Finding the pressure at which BAs (zinc blende) reaches a target elastic constant C44

The aim is the pressure that brings the elastic constant C44 of BAs (zinc blende) to 162 GPa, within 1 GPa. Calculations with PBE in VASP 6.6.1 answer this. Calculations are available only at 0, 3, 6, 9 and 12 GPa.

Starting at 0 GPa, the result is 144 GPa. The first run, at the limit of the available settings, gave too low a value. Only the settings on one side are left, and 6 GPa is tried next: 156 GPa. A straight line through the last two runs reaches the target at about 9.0 GPa. The nearest available setting, 9 GPa, gives 161 GPa. This is within tolerance: 9 GPa gives 161 GPa, found in three runs.